**Looking through crystals that contain magnesium for the maximum zone-centre phonon frequency without LO shift we are after**

The search runs over 9 crystals that contain magnesium. The target maximum zone-centre phonon frequency without LO shift is 606 cm⁻¹, within 10 cm⁻¹. One candidate at a time gets an LDA calculation in SIESTA 5.4.2. First, the known values. Earlier calculations give each candidate's mean nearest-neighbour distance, as listed here.

```
candidate,structure,mean nearest-neighbour distance (Å)
MgO,P6_3/mmc,2.00
MgGa2Se4,R-3m,2.41
Ca2MgAsN,P4/mmm,2.40
MgAu,CsCl type,2.80
MgI2,CdI2 type,2.90
MgCdSe2,P3m1,2.58
MgGeSeC,R3m,2.09
MgHgO2,P3m1,2.01
MgHgSe2,R3m,2.56
```

Here is a rule of thumb for crystals that contain magnesium. When the mean nearest-neighbour distance is larger, the maximum zone-centre phonon frequency without LO shift is mostly lower. Earlier results support this, and we use it to choose.

The first candidate is MgCdSe2. Its maximum zone-centre phonon frequency without LO shift comes out at 289 cm⁻¹.

The result is too low, so the next mean nearest-neighbour distance should be smaller. MgHgO2 has 2.01 Å. It gives 604 cm⁻¹.

This is close enough to 606 cm⁻¹. So this crystal is the one we wanted.